The search here runs through 11 crystals of space group P3m1, looking for a Young's modulus of 142.0 GPa within 5.0 GPa. Each candidate is calculated in turn with MACE-MPA-0+D3(BJ), using MACE 0.3.16.

Earlier calculations already give the volume per atom of each candidate, as the table shows.

```json
[
  {"candidate": "TiSnS4", "volume per atom (Å³)": 20.6},
  {"candidate": "ZrHfSeS3", "volume per atom (Å³)": 22.4},
  {"candidate": "Al3Ga5Se8", "volume per atom (Å³)": 24.7},
  {"candidate": "GaIn3Te2S2", "volume per atom (Å³)": 29.6},
  {"candidate": "LaInTe3", "volume per atom (Å³)": 36.9},
  {"candidate": "Zr5SeS9", "volume per atom (Å³)": 22.4},
  {"candidate": "Al2CS", "volume per atom (Å³)": 15.2},
  {"candidate": "Hf2SeS3", "volume per atom (Å³)": 22.3},
  {"candidate": "InSiCN", "volume per atom (Å³)": 12.5},
  {"candidate": "AlGaSeS", "volume per atom (Å³)": 23.3},
  {"candidate": "Hg3SeS2", "volume per atom (Å³)": 27.3}
]
```

Earlier results for crystals of space group P3m1 show that those with a larger volume per atom mostly have a lower Young's modulus, which helps guide the choice.

Starting with InSiCN, the calculation gives 206.7 GPa. Too high, then. Next is TiSnS4, whose volume per atom of 20.6 Å³ is larger, and it yields 65.2 GPa. Going by a straight line through the last two results, the target should sit at a volume per atom of about 16.2 Å³. Next comes Al2CS (15.2 Å³), giving 140.7 GPa. That matches the target of 142.0 GPa, so this crystal is the one sought.